**Adjustment of pressure to reach a specified lattice parameter a for NbNO (I4_1md)**

A target lattice parameter a of 3.9284 Å for NbNO (I4_1md), within 0.0020 Å, is approached by varying the pressure, with each run computed using PBE in SIESTA. No settings other than 0, 4, 8 and 16 GPa were available for the calculations.

A value of 3.9081 Å results from the initial calculation at 16 GPa. The value obtained so far was too low. Since pressure usually shortens the lattice parameters, the search was moved to 4 GPa, where 3.9298 Å was obtained. The result falls within the tolerance, and the search was terminated at this point. If the runs are interpolated, exactly 3.9284 Å is reached at about 4.77 GPa.